The in-plane stress of ZnS (wurtzite) should reach 1.676 GPa, within 0.300 GPa. The biaxial strain in the (11-20) plane needed for this is found from CHGNet 0.3.0 calculations in the chgnet package. Calculations are available only at the following settings: -3, -1.5, +1.5 and +3 %.

The run at −1.5 % comes first and gives −1.337 GPa. Because more stretching needs more tensile stress and the value so far is too low, +3 % is the setting to try next. It gives 3.017 GPa.

A linear estimate from the last two runs points to about +1.6 %. The closest setting available is +1.5 %, which gives 1.746 GPa. With this value inside the tolerance, the search is complete after three runs.